Finding the biaxial strain in its plane at which HfBrN (single layer) has the desired electron affinity

At what biaxial strain in its plane does the electron affinity of HfBrN (single layer) reach 4.220 eV, within 0.020 eV? This is determined by calculations with PBE in Quantum ESPRESSO 7.5. The crystal structures had been relaxed beforehand with a different method, PBEsol. Calculations are possible at 0, +1, +2 and +3 % and at no other settings.

The initial run at 0 % gives a value of 3.896 eV.

Since the first run was made at an extreme setting and returned a value that was too low, the search can continue in one direction only. The next run used +1 % and gave 4.061 eV.

By a linear estimate from the last two runs, the target lies near +2.0 %. The closest available setting, +2 %, gives 4.231 eV.

This is within the tolerance, and the search ends here.

The following table gives every run described so far, in order of execution.

| strain (%) | electron affinity (eV) |
|---|---|
| 0 | 3.896 |
| 1 | 4.061 |
| 2 | 4.231 |